The aim was to find the strain along [010] under uniaxial stress that brings the density of ZrO2 (Pca2_1) to 5.96 g/cm³, within 0.01 g/cm³. The calculations used PBE in CP2K 2026.2. No setting other than -3, -1.5, 0, +1.5 and +3 % is accessible to the calculations.

The starting point was +1.5 %, which gave 5.85 g/cm³. So far the result is too low. It is known that stretching a crystal usually lowers its density. The search therefore moves to 0 %. There the value is 5.88 g/cm³. The last two runs define a straight line that meets the target at roughly -4.0 %. The nearest setting we could use was -3 %, and it gave 5.96 g/cm³. This lies within the tolerance of the target value. No further runs are needed.